# Finding the biaxial strain in the (11-20) plane that gives AuSn (NiAs type) the strain normal to the plane I want

The question is at which biaxial strain in the (11-20) plane the strain normal to the plane of AuSn (NiAs type) reaches -0.947 %, within 0.200 %, and PBEsol calculations in the unnamed plane-wave code are used to find it. Keep in mind that the available settings are limited to -1.6, -0.8, +0.8 and +1.6 %.

Starting at +1.6 %, the calculation yields -2.124 %. The value so far is too low, and since a crystal that is stretched in a plane usually gets thinner across it, the next setting to try is +0.8 %, which gives -1.045 %. The result is within the tolerance, which ends the search after two runs.